We wish to know the pressure at which the density of MgTe (wurtzite) comes to 4.0 g/cm³, give or take 0.1 g/cm³. Calculations with PBE, carried out in the unnamed code, will settle the question. The calculations can be carried out only at the following settings: 0, 4.5, 9, 15, 22.5 and 30 GPa.

At 0 GPa the calculation gives 3.7 g/cm³. Our value is too low at this stage. Since pressure raises the density, the next setting to try is 15 GPa, and it gives 4.7 g/cm³. From a linear estimate, about 4.5 GPa should hit the target. The closest available setting is 4.5 GPa, and its result is 4.1 g/cm³. This meets the target of 4.0 g/cm³ within the tolerance, and the search ends after three runs.